# Adjusting biaxial strain in the (11-20) plane to reach a chosen volume per atom in BiFeO3 (R3c)

Aim of this series: the biaxial strain in the (11-20) plane giving BiFeO3 (R3c) a volume per atom of 12.24 Å³ within 0.03 Å³, found from runs with PBEsol in the unnamed code. We could run the calculations at -2, -1, 0, +1 and +2 %, and at no other settings.

Run 1 was made at 0 % and gave 12.11 Å³.

Result too low. Because stretching a crystal usually gives it more volume, the search moved to +1 %, which returned 12.25 Å³.

That met the target within the tolerance. The search was closed after two runs.